Looking through crystals that contain sulfur for the target band gap

This search covers 8 crystals that contain sulfur. The aim is a band gap of 1.36 eV, within 0.05 eV, calculated with r2SCANh in the unnamed code, one crystal after another. The structures come from an earlier relaxation with rVV10, a different method from the one used here.

The mean atomic mass is already known for every candidate:

```
candidate         mean atomic mass (u)
ZrSeS (Cm)                          67
Pb2SO (P-4m2)                      116
GeSb2Te2S2 (R3m)                    91
VFeP2S6 (C2)                        36
HgSnS2 (Pm)                         96
VMnP2S6 (C2)                        36
WS2 (P6_3/mmc)                      83
GeBi2Te2S2 (R3m)                   116
```

Within crystals that contain sulfur, earlier results show that a higher mean atomic mass mostly means a smaller band gap. The search relies on this rule for these crystals only.

HgSnS2 goes first, with a band gap of 0.00 eV.

Since the value is too low, we try VFeP2S6, which has a lower mean atomic mass (36 u). Result: 2.05 eV.

Since the value is too high, we try ZrSeS, which has a higher mean atomic mass (67 u). Result: 1.34 eV.

This is the crystal we want, and the search ends.